Goal: find the strain along [010] under uniaxial stress at which the density of VAlAg4O6 (F222) reaches 6.664 g/cm³, within 0.005 g/cm³. Calculations with PBE in VASP are used to answer this. Only 0, +1, +2 and +3 % are available as settings for the runs.

A first run is made at 0 % and gives 6.729 g/cm³. Because stretching a crystal usually lowers its density, a value that is too high means stepping toward +2 %. Result: 6.665 g/cm³. That is within tolerance, so the search stops here.